For Al4GaSb5 (R3m), we search for the biaxial strain in the (0001) plane that gives a mean nearest-neighbour distance of 2.6656 Å within 0.0007 Å, calculating each setting with PET-OMAD-S in UPET. Keep in mind that calculations are available only at -0.75, 0, +0.75 and +1.5 %, so the answer has to be one of these settings.

We start at +0.75 % and obtain 2.6641 Å. So far the result is too low. Recall that stretching a crystal usually moves its atoms apart. Following that, we try +1.5 % next and obtain 2.6658 Å. At +1.5 % we obtain 2.6658 Å, which is close enough to 2.6656 Å. The search took two runs.